Picking a crystal by its band gap among crystals of space group Imm2

We are looking among 10 crystals of space group Imm2 for one with a band gap of 2.39 eV, give or take 0.06 eV. Each candidate is calculated separately with PBE in the unnamed code.

Earlier calculations give the formation energy of each candidate. The table below lists them.

```
candidate   formation energy (eV/atom)
BaMnPbSb                        -0.300
In2S3                           -0.537
Hf2SiSnO8                       -2.649
Zr3Sn3N8                        -0.553
ZnCd2O3                         -1.121
MgZn2O3                         -1.814
SiSnC2                           0.732
Al2GaAsP2                       -0.524
BaSrRu2O6                       -1.754
GeAs2Te2S2                       0.031
```

For crystals of space group Imm2, earlier results point to a pattern: when the formation energy is higher, the band gap is mostly smaller. We choose candidates with that in mind. First up is ZnCd2O3, which gives 0.00 eV. That is too low, so the next pick has a lower formation energy: Hf2SiSnO8, at -2.649 eV/atom. It gives 2.38 eV. The search stops with this crystal, since it is the one we were looking for.